Using PET-MAD-S 1.6 in UPET 0.3.1, we search for the biaxial strain in the (001) plane that gives AlGa2SbAs2 (I-4m2) a volume per atom of 24.65 Å³, within 0.02 Å³. The choice is limited to -0.5, 0, +0.5 and +1 %, because runs were possible only at these settings.

At 0 %, the first calculation gives 24.78 Å³. Up to this point the value was too high. It is known that stretching a crystal usually gives it more volume, so the search moved to -0.5 % and obtained 24.65 Å³. The result lies close enough to 24.65 Å³ to count as a match, and the search stopped here.